**Strain along [0001] under uniaxial stress required for a given minimum direct gap of Sc2AlIn2N5 (R3m)**

This search looks for the strain along [0001] under uniaxial stress that gives Sc2AlIn2N5 (R3m) a minimum direct gap of 1.615 eV, allowing 0.007 eV. All runs are done in SIESTA with PBEsol. Runs are possible only at the following settings: -2.25, -1.5, -0.75 and 0 %.

At 0 %, the first calculation yields 1.529 eV. The first run used the outermost setting and gave a value that is too low. Only settings on one side remain, so the next run uses -1.5 %. It gives 1.617 eV. The result matches 1.615 eV within the tolerance. The search ends here.